Dependence of the minimum direct gap of BN (zinc blende) on strain along [001] under uniaxial stress

Calculations with GLLB-SC, performed in GPAW 26.7.0, were used to establish at which strain along [001] under uniaxial stress the minimum direct gap of BN (zinc blende) came to 11.377 eV within a tolerance of 0.020 eV. Structural relaxation had been carried out separately, with HSE06, prior to these calculations. Runs were possible only at the following settings: 0, +1.2, +2.4 and +3.6 %.

A first calculation was carried out at 0 % and gave 11.418 eV. Because the opening run sat at an extreme of the range and its result exceeded the target, the search continued from the one side left open. Setting +2.4 % was tried next and yielded 11.120 eV. With the target enclosed by the runs at 0 % and +2.4 %, the next calculation was carried out at +1.2 % and yielded 11.306 eV. Between the neighbouring settings 0 % and +1.2 % the value passed the target of 11.377 eV, yet both results remained outside the tolerance. Setting 0 % gave the closest value, 11.418 eV, and a straight line through the two results reached the target near +0.4 %.